The goal is a strain normal to the plane of 0.65 % for SnS2 (CdI2 type), within 0.09 %. We vary the biaxial strain in the (0001) plane and calculate each setting with PBE+D3(BJ) in Quantum ESPRESSO 7.5. Only -1, -0.5, +0.5 and +1 % are available as settings for the runs.

The first run, at +0.5 %, gives −0.48 %. So far the result is too low. We know that a crystal that is stretched in a plane usually gets thinner across it, so the next run uses −0.5 % and gives 0.46 %. The last step goes the right way but not far enough, so we continue to −1 %. It gives 0.89 %. Our runs at −1 % and −0.5 % enclose 0.65 %, but both miss it by more than the tolerance, and no setting lies between them. We therefore report −0.5 % as the closest, with 0.46 %. A linear estimate places 0.65 % at about −0.72 %.